### Finding the biaxial strain in the (0001) plane at which LaMg2Te3F (P-6m2) reaches a wanted density

At which biaxial strain in the (0001) plane does the density of LaMg2Te3F (P-6m2) reach 5.289 g/cm³, within 0.009 g/cm³? We answer this with PET-MAD-S 1.6 calculations in UPET. Runs can be performed at 0, +0.8, +1.6 and +2.4 %, but not at any intermediate setting.

At 0 %, the first result is 5.473 g/cm³.

So far the value is too high. We know that stretching a crystal usually lowers its density, so the search continues with +0.8 % and obtains 5.411 g/cm³.

A linear estimate from the last two results points to about +2.37 %, so we run at +2.4 % and obtain 5.292 g/cm³.

This matches the target of 5.289 g/cm³ within the tolerance, so the search ends.